**Searching crystals that contain osmium for a crystal with a wanted density**

We search 11 crystals that contain osmium for one with a density of 15.63 g/cm³ (to within 0.50 g/cm³), calculating candidates one by one with PBE in VASP. We list the known mean atomic mass for each candidate here.

```
candidate,structure,mean atomic mass (u)
TlOs,Fd-3m,197
CuOs,C2,127
NaOs,zinc blende,107
Os2Re,P6/mmm,189
OsI,R-3m,159
Li3Os,P6_3/mmc,53
OsH6,Fm-3m,28
OsH2,Cmmm,64
AlOs3,Cu3Au type,149
CuOsB3,R-3c,57
TlOs2,P6_3/mmc,195
```

Earlier results for crystals that contain osmium show that those with a higher mean atomic mass mostly have a higher density, which guides our choice among them.

The first candidate is CuOsB3, with a density of 9.63 g/cm³. The result is below the target. Next is NaOs, with a higher mean atomic mass of 107 u, giving 5.05 g/cm³. The result for NaOs breaks the rule of thumb, a reminder that the mean atomic mass is not the only factor. The search continues. Since the value falls short, we try TlOs, whose mean atomic mass is higher at 197 u. It gives 17.28 g/cm³. A linear estimate from the last two points suggests a mean atomic mass near 185 u. Of those left, Os2Re, at 189 u, comes closest and yields 21.19 g/cm³. For Os2Re, the value went the wrong way despite its mean atomic mass, which shows that other factors matter too. The search goes on. To bring the value down, the search moves to a lower mean atomic mass and takes CuOs (127 u), which gives 15.76 g/cm³. This is the crystal we were after, which completes the search.